The question: which of 15 crystals of space group R-3m has a mean nearest-neighbour distance of 2.4572 Å, within 0.0200 Å? The mean nearest-neighbour distance is calculated with PBE+D3(BJ) in GPAW, for one candidate at a time. The known values of mean atomic mass for the candidates are as follows.

```
candidate	mean atomic mass (u)
TaTe2	145.38
Bi2Te2S	141.04
GaAs	72.32
Ta2W2O11	60.37
Sr2N	63.08
Mo2PSe2	76.16
YCl	62.18
Cd2I3Cl	106.83
TaSe2	112.96
In2S3	65.16
Ba2N	96.22
Bi3SbS6	94.11
In2Te2S	103.38
Y2Se3	82.95
Ca2N	31.39
```

Earlier results for crystals of space group R-3m show a pattern. Those with a higher mean atomic mass mostly have a larger mean nearest-neighbour distance. This guides our choice.

We begin with Bi2Te2S. It gives 3.0071 Å.

That is too high. So we pick a crystal with a lower mean atomic mass: Y2Se3, whose mean atomic mass is 82.95 u. It gives 2.7872 Å.

Too high. The next candidate should have a lower mean atomic mass. We take Ca2N (31.39 u), which gives 2.4129 Å.

The result is below the target. We move to Ta2W2O11, with a higher mean atomic mass of 60.37 u. Its result is 1.8217 Å.

Ta2W2O11 does not follow the rule of thumb. Its result is further from the target. Other things besides the mean atomic mass matter, so we press on. A higher mean atomic mass should bring the value up. So we try Mo2PSe2, at 76.16 u. The result is 2.4831 Å.

The last two results, joined by a straight line, point to a mean atomic mass of roughly 75.54 u. Next: GaAs (72.32 u), result 2.4649 Å.

So this crystal is the one sought. We stop here.